Tuning the volume per atom of TaNbP2 (C2) by share of P replaced by N

At which share of P replaced by N does the volume per atom of TaNbP2 (C2) reach 11.0 Å³, within 0.2 Å³? Calculations with PET-OMat-S in UPET 0.3.1 answer this. Runs are available only at 0, 33.3, 66.7, 83.3 and 100 %.

The search starts at 33.3 %, which gives 14.5 Å³. Too high, but the direction is not yet known, so the next run is at 66.7 %. It gives 12.8 Å³. The change was in the right direction but too small. Going further, to 100 %, gives 11.0 Å³. The target of 11.0 Å³ is met within the tolerance, and the search is complete.